This search looks for the biaxial strain in the (001) plane at which the mean nearest-neighbour distance of SrHfTiPbO6 (Pmmm) hits 2.095 Å to within 0.004 Å, using PET-OMAD-S+D3(BJ) as implemented in UPET. Runs are possible only at -3, -1.5, 0, +1.5 and +3 %.

At -1.5 % the result is 2.105 Å. The current result is too high. It helps to recall that stretching a crystal usually moves its atoms apart. Following that, we moved to -3 %, with a result of 2.087 Å. The search ends without a match. The target of 2.095 Å lies between the results for -3 % and -1.5 %, which are neighbouring settings, but neither result is within the tolerance. The closer one is -3 %, with 2.087 Å. A straight line between the two results reaches the target at about -2.3 %.